This page tracks a search for the pressure that brings the mean nearest-neighbour distance of Sc2SeO2 (I4/mmm) to 2.24 Å within 0.01 Å, with each run done in the unnamed code at the PBEsol level. The settings open to us are 0, 5, 10 and 15 GPa, and no runs are possible in between.

The search begins at 0 GPa, where the value is 2.27 Å. Our current value is too high. Physics points the way here: pressure usually brings the atoms closer together. Following that, we moved to 5 GPa and obtained 2.24 Å. This lies within the tolerance of the target, so the search ends here, after two runs.